The aim was to find the biaxial strain in the (001) plane for which PdPtSiGe (P2_1/m) has a density of 10.360 g/cm³, to a tolerance of 0.009 g/cm³. Calculations were carried out with PET-OMat-S in UPET. Runs are available at -1, -0.5, 0, +0.5 and +1 % and at no other settings.

The first run was performed at -0.5 % and gave 10.463 g/cm³. The next setting, +0.5 %, was selected on physical grounds: the value so far was too high, and stretching a crystal usually lowers its density. This run gave 10.379 g/cm³. The value moved towards the target without reaching it. A further calculation at +1 % returned 10.335 g/cm³. No setting met the tolerance. The target of 10.360 g/cm³ lies between the results for +0.5 % and +1 %, which are neighbouring settings, but neither result is close enough. The nearer of the two is +0.5 %, with 10.379 g/cm³, and linear interpolation between them places the target at about +0.72 %.